**Determination of the biaxial strain in the (10-10) plane at which Ba2LaTaO6 (R-3) attains a target volume per atom**

For Ba2LaTaO6 (R-3), the biaxial strain in the (10-10) plane giving a volume per atom of 15.72 Å³, with a tolerance of 0.03 Å³, was searched for. The calculations were carried out at the HSE06 level using the unnamed plane-wave code. Runs are available at -2.4, -1.2, 0, +1.2 and +2.4 % only.

Initially, 0 % was used, and 16.10 Å³ was obtained. So far the result is too high. It is known that stretching a crystal usually gives it more volume. Accordingly, −2.4 % is chosen as the next setting, and 15.70 Å³ is obtained. The tolerance is met, and the search is concluded with two runs in total.